**Finding the strain along [010] under uniaxial stress at which MgZnO2 (Pmn2_1) reaches the wanted volume per atom**

We want to know at which strain along [010] under uniaxial stress the volume per atom of MgZnO2 (Pmn2_1) comes to 12.90 Å³, give or take 0.01 Å³. The calculations were done with PET-OMat-S in UPET. I should say that runs are possible at 0, +1, +2 and +3 % and at nothing in between.

The first setting tried was 0 %, and it gave 12.86 Å³. Up to now the value is too low. It is known that stretching a crystal usually gives it more volume. Following that, the search moves on to +1 %, where the result is 12.90 Å³. That meets the target within the tolerance, so there was no need to go further. In all, the search used two runs.